Search over biaxial strain in the (0001) plane for a chosen strain normal to the plane of Si3Ge7 (R3m)

Question: at which biaxial strain in the (0001) plane does the strain normal to the plane of Si3Ge7 (R3m) reach 0.751 %, within 0.100 %? Answered with PET-MAD-S 1.6 calculations in UPET. Only the settings -3, -1.5, +1.5 and +3 % are open for runs.

The first run, at +3 %, gives −1.379 %. The last result is too low, and a crystal that is stretched in a plane usually gets thinner across it. The next run therefore uses −1.5 % and gives 0.770 %.

That lies close enough to the target of 0.751 %, and the search stops here after two runs. An interpolation between runs gives about −1.46 % for exactly 0.751 %.